### Crystals of space group R-3m: screening by volume per atom

This entry looks for a volume per atom of 10.979 Å³, to within 0.400 Å³, among 12 crystals of space group R-3m, calculating one candidate at a time with SevenNet-l3i5 in SevenNet. The mean atomic mass of each candidate is already known and is listed below.

```json
[
  {"candidate": "Li4Mg2SnPb", "mean atomic mass (u)": 50.28},
  {"candidate": "LaTaS2O2", "mean atomic mass (u)": 69.33},
  {"candidate": "Rh3Ge2Se2", "mean atomic mass (u)": 87.42},
  {"candidate": "LaTaTe2O2", "mean atomic mass (u)": 101.18},
  {"candidate": "InAuSe2", "mean atomic mass (u)": 117.43},
  {"candidate": "RuW", "mean atomic mass (u)": 142.45},
  {"candidate": "TiNbC2", "mean atomic mass (u)": 41.20},
  {"candidate": "LaTaSe2O2", "mean atomic mass (u)": 84.97},
  {"candidate": "FePdSi4", "mean atomic mass (u)": 45.77},
  {"candidate": "ZnSnTe2", "mean atomic mass (u)": 109.82},
  {"candidate": "Zr5C2N3", "mean atomic mass (u)": 52.22},
  {"candidate": "Ba2CuO2F", "mean atomic mass (u)": 64.87}
]
```

For crystals of space group R-3m, past results show a higher mean atomic mass usually together with a larger volume per atom. Candidates are picked accordingly.

The search starts with LaTaS2O2, whose volume per atom comes out at 17.895 Å³.

Above target, so the next pick is TiNbC2, whose mean atomic mass, 41.20 u, is lower. Result: 10.819 Å³.

Found it. This crystal meets the tolerance after two runs.